For LuAlO3 (R3c), the biaxial strain in the (0001) plane is to be found at which the birefringence equals -0.0366 to within 0.0006. The question is answered by calculations with PBEsol, using VASP. No settings other than -0.8, 0, +0.8 and +1.6 % were considered in the calculations.

The search is started at 0 %, where -0.0407 is obtained.

As the value is too low and a single run gives no direction, a further run at -0.8 % is required. It gives -0.0366.

This value lies within the tolerance, so the search was concluded after two runs.